A crystal with the wanted band gap among crystals of space group Fmm2 that contain sulfur

Goal: find which of 13 crystals of space group Fmm2 that contain sulfur has a band gap of 1.67 eV, within 0.03 eV. Candidates are calculated one at a time with r2SCAN in GPAW. Known volume per atom of the candidates, from earlier calculations:

| candidate | volume per atom (Å³) |
|---|---|
| GaAgHg2Se2S2 | 25.55 |
| Ag2HgSnTe2S2 | 29.16 |
| Au2HgSnTe2S2 | 28.69 |
| Li2ZnGeSe2S2 | 21.37 |
| ZnCu2GeSe2S2 | 20.14 |
| ZnAg2GeSe2S2 | 23.09 |
| In4TeSe2S | 28.81 |
| Na2HgSnTe2S2 | 32.48 |
| Ag3SBr | 22.47 |
| K2HgSnTe2S2 | 37.42 |
| Cs4Ge3S3 | 36.87 |
| ZnAu2GeSe2S2 | 22.90 |
| Ga4TeSeS2 | 24.52 |

The choice is guided by earlier results for crystals of space group Fmm2 that contain sulfur: there, a larger volume per atom mostly means a smaller band gap.

The first candidate is Ag2HgSnTe2S2, with a band gap of 0.00 eV. Since the value is too low, we pick Li2ZnGeSe2S2, whose volume per atom is smaller at 21.37 Å³. The result is 1.67 eV. That matches the target of 1.67 eV, so this crystal is the one sought. The search ends after two runs.